# Setting the mean nearest-neighbour distance of TaNbW2Se8 (Pmm2) by biaxial strain in the (010) plane

At which biaxial strain in the (010) plane does the mean nearest-neighbour distance of TaNbW2Se8 (Pmm2) reach 2.5588 Å, within 0.0010 Å? Calculations with PBE+D3(BJ) in VASP 6.6.1 are used to find out. The available settings are limited to -3.6, -2.4, -1.2 and 0 %.

Run one is at 0 % and comes out at 2.5620 Å. The value so far is too high. Since stretching a crystal usually moves its atoms apart, the next run uses −1.2 %, which gives 2.5554 Å. This one has no exact answer. −1.2 % and 0 % sit next to each other and their results enclose 2.5588 Å, but both are outside the tolerance. 0 % gives the closest value, 2.5620 Å. Drawing a straight line between the two results, the target would be reached at around −0.6 %.